**Search among crystals of space group I4/mcm for a prescribed band gap**

The search covers 12 crystals of space group I4/mcm, with the aim of finding a band gap of 3.44 eV (tolerance 0.20 eV). Candidates were calculated one after another with PBE0@PBE in GPAW. Prior to these calculations, the crystal structures were relaxed with PBEsol. Each candidate is listed below with its mean atomic mass, which was available before the search.

| candidate | mean atomic mass (u) |
|---|---|
| LaAlO3 | 42.8 |
| BaZrO3 | 55.3 |
| KInTe2 | 102.3 |
| BaPbO3 | 78.5 |
| YAlO3 | 32.8 |
| SrSnO3 | 50.9 |
| CsPbBr3 | 116.0 |
| ZrPb3O5 | 88.1 |
| RbInTe2 | 113.9 |
| AlTlSe2 | 97.3 |
| LuAlO3 | 50.0 |
| RbPb2I5 | 141.8 |

Earlier results for crystals of space group I4/mcm show that those with a higher mean atomic mass mostly have a smaller band gap. This trend guided the choice of candidates.

The search starts with RbInTe2, which gives 2.45 eV. Too low. Moving to a lower mean atomic mass, the next candidate is KInTe2 (102.3 u), which yields 2.32 eV. Against the rule of thumb, KInTe2 lies further from the target. Other factors than the mean atomic mass evidently matter. The search continues. To raise the result, a candidate with a lower mean atomic mass was selected: ZrPb3O5, with 88.1 u. It gives 3.25 eV. This crystal meets the criterion, and the search stops here.